To determine the pressure at which HgTe (zinc blende) attains a density of 8.73 g/cm³, within 0.06 g/cm³, a series of PBEsol calculations was carried out in VASP. Calculations are available only at 0, 2, 4, 6 and 8 GPa, so the search is confined to these settings.

The first calculation, at 2 GPa, gives 8.22 g/cm³.

It is known that pressure raises the density. As the result so far was too low, the search continued with 4 GPa, yielding 8.51 g/cm³.

According to a linear estimate from the last two runs, the target lies near 5.5 GPa. At 6 GPa, the nearest setting available, the calculation yields 8.77 g/cm³.

This is close enough to the target of 8.73 g/cm³, and the search ended after three runs.

The following table gathers all of the runs described above, arranged in the order in which they were made.

| pressure (GPa) | density (g/cm³) |
|---|---|
| 2 | 8.22 |
| 4 | 8.51 |
| 6 | 8.77 |